Which of 8 sheets that contain zirconium has an ionisation energy of 7.4 eV, within 0.1 eV? The ionisation energy is calculated for one candidate at a time, with LAK in VASP. Relaxation of the structures was done earlier, with PBE+D3(BJ).

The band gap of every candidate is known from earlier calculations. We list them below.

| candidate | form | band gap (eV) |
|---|---|---|
| ZrSeS | 4 layers | 0.94 |
| ZrV2H2O6 | single layer | 3.27 |
| ZrSn3Se8 | 2 layers | 0.76 |
| ZrSn3S8 | 2 layers | 1.37 |
| ZrHfSeS3 | 2 layers | 1.25 |
| ZrHfSe2S2 | single layer | 1.11 |
| ZrHf2S6 | 2 layers | 1.65 |
| ZrSnN2Cl2 | 2 layers | 1.93 |

Among sheets that contain zirconium, a larger band gap mostly goes with a higher ionisation energy. This follows from earlier results and guides the search.

For ZrHf2S6, the first candidate, the calculated ionisation energy is 6.8 eV. Since the value is too low, we move to a larger band gap. The candidate is ZrSnN2Cl2 (1.93 eV), which gives 7.4 eV. This matches the target of 7.4 eV. The search stops with this crystal.